**Searching crystals of four elements for a chosen refractive index**

The question: which of 14 crystals of four elements has a refractive index of 1.55, within 0.04? The refractive index is calculated with PBEsol in VASP 6.6.1, for one candidate at a time. The table shows the band gap for every candidate, taken from earlier calculations.

| candidate | structure | band gap (eV) |
|---|---|---|
| Ba2TaSbO6 | R-3 | 1.7 |
| Mg3CdSeS3 | P3m1 | 2.1 |
| Al2InAsP2 | Cm | 1.4 |
| Cs3BiSbBr9 | P3m1 | 2.1 |
| NaRePb2O6 | Fm-3m | 1.4 |
| SrMo2PbO8 | I-4 | 2.9 |
| Li2LuYF8 | I-4 | 7.3 |
| Y3BiSe2O4 | Amm2 | 1.7 |
| Mg2BeCdS4 | Cm | 2.5 |
| ScGaBi2O6 | R-3 | 2.6 |
| ZrHfTi2O8 | P422 | 2.9 |
| K2Li2TeS | Imma | 2.6 |
| MgTiAl2O6 | R-3 | 3.2 |
| Cs2LiLaCl6 | Fm-3m | 4.8 |

Earlier work on crystals of four elements helps here. In those crystals, the refractive index mostly falls as the band gap rises. So we pick candidates accordingly. We begin with MgTiAl2O6. It gives 2.08. A larger band gap should bring the value down. So we try Cs2LiLaCl6, at 4.8 eV. The result is 1.74. This is above the target. Next comes Li2LuYF8, whose band gap is larger: 7.3 eV. It gives 1.54. The search ends here. This crystal is the one.